Picking out one of the crystals that contain aluminium by its effective electron mass

Our goal is an effective electron mass of 1.845 mₑ, within 0.070 mₑ, among 10 crystals that contain aluminium. We compute the effective electron mass of one candidate after another with PBE in SIESTA. Before these calculations, we relax the crystal structures with PBEsol. We already know the band gap of each candidate from previous calculations. The values are as follows.

| candidate | structure | band gap (eV) |
|---|---|---|
| YScAl2O6 | R32 | 4.1 |
| LuAlGa2O6 | R3 | 3.1 |
| AlInAs2 | F-43m | 0.8 |
| InAlN2 | P-6m2 | 0.9 |
| Lu3AlO6 | Pm | 2.1 |
| Lu2YAlO6 | I4/m | 3.0 |
| ScAl2InO6 | R3 | 3.5 |
| Al5Ga3N8 | Cm | 3.4 |
| AlIn3O6 | R3 | 1.8 |
| AlIn3O6 | Pm | 0.7 |

Earlier results on crystals that contain aluminium point to a trend: where the band gap is larger, the effective electron mass is mostly larger. This trend guides the choice. The first candidate is Lu2YAlO6. It gives 0.369 mₑ. That is too low, so we turn to a crystal with a larger band gap: YScAl2O6, with 4.1 eV. It gives 3.024 mₑ. A straight line through the last two results puts the target at a band gap of about 3.6 eV. Of the candidates left, ScAl2InO6 comes nearest (3.5 eV), and it gives 0.417 mₑ. After three runs, we stop the search. The rule and the results point to a band gap between 3.5 eV and 4.1 eV, and no candidate we have not yet tried lies in that window. YScAl2O6 comes closest, with 3.024 mₑ.